Which of 12 crystals of space group C2/m has an effective electron mass of 0.567 mₑ, within 0.030 mₑ? To answer this, GLLB-SC calculations in GPAW 26.7.0 were run for one candidate at a time. The geometries came from an earlier relaxation with rev-vdW-DF2. For reference, the candidates' minimum direct gaps from earlier calculations were as follows.

```json
[
  {"candidate": "CdSnBr4", "minimum direct gap (eV)": 3.997},
  {"candidate": "MoTeSe", "minimum direct gap (eV)": 1.330},
  {"candidate": "PtSn3Se8", "minimum direct gap (eV)": 1.266},
  {"candidate": "SnPbBr4", "minimum direct gap (eV)": 3.821},
  {"candidate": "SnPbCl4", "minimum direct gap (eV)": 4.574},
  {"candidate": "BaSn2PbF8", "minimum direct gap (eV)": 6.540},
  {"candidate": "GeSnBi4Se8", "minimum direct gap (eV)": 0.705},
  {"candidate": "CdSn3O4", "minimum direct gap (eV)": 1.260},
  {"candidate": "GeSnBi4Te8", "minimum direct gap (eV)": 0.810},
  {"candidate": "GeSn3O4", "minimum direct gap (eV)": 3.224},
  {"candidate": "GeSnSb4Te8", "minimum direct gap (eV)": 0.348},
  {"candidate": "CdSnI4", "minimum direct gap (eV)": 2.897}
]
```

For crystals of space group C2/m, earlier results indicated that the effective electron mass was mostly larger when the minimum direct gap was larger. Candidates were picked on that basis.

1. Candidate 1, PtSn3Se8, gave an effective electron mass of 0.367 mₑ.
2. Since the value fell short of the target, CdSnI4 was chosen for its larger minimum direct gap of 2.897 eV. Its result was 0.796 mₑ.
3. Linear estimate of the minimum direct gap at the target: about 2.026 eV. Nearest remaining candidate: MoTeSe (1.330 eV). Result: 0.576 mₑ.

This was the crystal sought, and the search for 0.567 mₑ ended after three runs.